## Screening crystals of three elements by Sommerfeld coefficient

Using PBEsol+DMFT in w2dynamics 1.1.5 on the bands of Quantum ESPRESSO 7.5, we search 12 crystals of three elements for one with a Sommerfeld coefficient of 11.10 mJ/(K²·mol of atoms), allowing a deviation of 0.40 mJ/(K²·mol of atoms). Candidates are calculated one at a time. The structures used here come from an earlier relaxation with PBEsol, not with the method of the present calculations. The calculations assume a paramagnet at 600 K. We start from the quasiparticle mass enhancement of each candidate, which earlier calculations have already provided:

| candidate | structure | mass enhancement |
|---|---|---|
| Mn3FeIr12 | Im-3m | 2.0 |
| SmCuO3 | cubic perovskite | 1.3 |
| PdCN2 | P6_3/mmc | 1.2 |
| MgCo2Si | Heusler | 1.4 |
| BaNiSe3 | P6_3/mmc | 1.1 |
| Mn2FeNi | P2/m | 2.6 |
| Nd2CuO4 | I4/mmm | 1.7 |
| Fe6Ge2C | P-62m | 3.3 |
| NbSi3O8 | Cmmm | 1.2 |
| HfTiAg3 | P4mm | 1.4 |
| LaCuO3 | cubic perovskite | 1.3 |
| BaCu3O4 | Cmmm | 3.0 |

Among crystals of three elements, earlier results suggest that the Sommerfeld coefficient is mostly larger when the quasiparticle mass enhancement is larger. The search makes use of this trend.

The first candidate is Mn3FeIr12, with a Sommerfeld coefficient of 4.85 mJ/(K²·mol of atoms). Too low. The next choice is Mn2FeNi, with a larger quasiparticle mass enhancement of 2.6, and it yields 11.21 mJ/(K²·mol of atoms). This result meets the tolerance, so this crystal is the one we wanted.